Finding the biaxial strain in the (001) plane at which ZrHfGe2O8 (I-4) reaches a target density

Which biaxial strain in the (001) plane gives ZrHfGe2O8 (I-4) a density of 7.24 g/cm³, to within 0.01 g/cm³? This is determined by calculations with PBE in VASP. The available settings are -2.25, -1.5, -0.75 and 0 %, and runs at any other setting are not possible.

A first calculation at 0 % yields 7.05 g/cm³.

The search moves to −0.75 %, because the value is too low and stretching a crystal usually lowers its density. At −0.75 % the result is 7.11 g/cm³.

The last two results, joined by a straight line, reach the target at about −2.37 %. At −2.25 %, the nearest available setting, the result is 7.23 g/cm³.

This matches the target within tolerance. Three runs in total.